Finding the biaxial strain in the (001) plane that gives Si7SnC8 (Pm) the wanted in-plane stress

Let's find which biaxial strain in the (001) plane brings the in-plane stress of Si7SnC8 (Pm) to -5.83 GPa, within 0.90 GPa. The calculations use PBE in VASP. We can only run the calculation at a fixed set of settings, namely -1.5, -0.75, +0.75 and +1.5 %.

So first we try -0.75 %. That gives -4.05 GPa. The value so far is too high. We know that more stretching needs more tensile stress, so the next setting should lie on the side that corrects this. That points to -1.5 %, which gives -8.34 GPa. The search stops with no setting found. The two neighbours -1.5 % and -0.75 % bracket the target, -5.83 GPa, but both results are outside the tolerance. We report -0.75 % as the closest, at -4.05 GPa, and note that a straight line between the two results reaches the target at about -1.06 %.